I looked for the biaxial strain in the (111) plane at which CoGe (P2_13) has a volume per atom of 12.881 Å³, allowing 0.020 Å³ either way, and used optPBE-vdW in VASP for every run. The settings are limited to -0.75, 0, +0.75 and +1.5 %, so any run has to use one of them.

My first run was at 0 %. It gave 12.618 Å³.

At this point the result was too low. It is known that stretching a crystal usually gives it more volume, and that told me which side to search on. The next setting was +1.5 %, with a result of 12.881 Å³. Since this lies within the tolerance, no further runs were needed. The search took two runs in total.